Finding the biaxial strain in the (001) plane at which Al2InP3 (Cmc2_1) reaches a wanted volume per atom

At which biaxial strain in the (001) plane does the volume per atom of Al2InP3 (Cmc2_1) reach 22.216 Å³, within 0.020 Å³? We answer this with CHGNet 0.3.0 calculations in the chgnet package. Runs can be performed at -2.25, -1.5, -0.75 and 0 %, but not at any intermediate setting.

The first calculation, at -1.5 %, yields 22.033 Å³.
The value we have is too low, and stretching a crystal usually gives it more volume. This places the next run at 0 %, which returns 22.219 Å³.
This is within the tolerance, so the search ends here after two runs.